## Control of the pressure to set the Poisson's ratio of MoC (WC type)

Calculations with PET-OMAD-S (UPET) are used to find the pressure that brings the Poisson's ratio of MoC (WC type) to 0.2346, within 0.0005. Calculations are available only at the following settings: 0, 2.5, 5 and 10 GPa.

An initial run at 0 GPa gives 0.2309.
An extreme setting was tried first. Its result was too low, which leaves only the settings on one side of it. Of these, 5 GPa is run next and gives 0.2356.
The target lies between the results at 0 GPa and 5 GPa. So the next run is at 2.5 GPa, between them. It gives 0.2332.
The search terminates with no qualifying setting. Between the neighbouring settings 2.5 GPa and 5 GPa the result crosses the target of 0.2346, but both values miss it by more than the tolerance. 5 GPa comes closest with 0.2356, and linear interpolation locates the target at roughly 4.0 GPa.